### Finding the strain along [100] under uniaxial stress for a target density in ScGaN2 (P4/mmm)

The task is to find the strain along [100] under uniaxial stress that gives ScGaN2 (P4/mmm) a density of 5.70 g/cm³. The result may differ from the target by 0.01 g/cm³. Each run uses PET-OMAD-S in UPET. The available settings are limited to -2.4, -1.6, -0.8 and 0 %.

At 0 %, the first run gives 5.67 g/cm³.

The current value is too low. From physics, stretching a crystal usually lowers its density. The search therefore moves to -0.8 %. This run gives 5.70 g/cm³. The result falls inside the tolerance. The search is complete.